Search over share of Al replaced by Ga for a target volume per atom in AlH3 (Fd-3m)

Goal: a volume per atom of 11.32 Å³ (within 0.04 Å³) for AlH3 (Fd-3m), reached by changing the share of Al replaced by Ga. Calculations were done with r2SCAN in VASP 6.6.1. Only the settings 0, 25, 50, 75 and 100 % were available for the runs.

A first run was made at 100 % and gave 12.15 Å³. After the first run at the end of the range gave too high a value, the only settings left were on one side of it. We ran 50 % next. The result was 11.76 Å³.

This moved toward the target without reaching it, so we continued to 25 %. The result was 11.55 Å³. Still short of the target, though moving the right way. We went on to 0 %, which gave 11.32 Å³. This was within the tolerance, so the search ended after four runs.